The aim is to find the biaxial strain in the (001) plane at which La2WO6 (I-42m) has a density of 6.19 g/cm³ to within 0.01 g/cm³, using PBEsol in VASP. The settings open to us are limited to -2, -1, 0, +1 and +2 %.

At 0 % the result is 6.31 g/cm³. Because stretching a crystal usually lowers its density, a result that is too high calls for a move towards +2 %. That run gives 6.19 g/cm³. Close enough to 6.19 g/cm³, so the search is complete.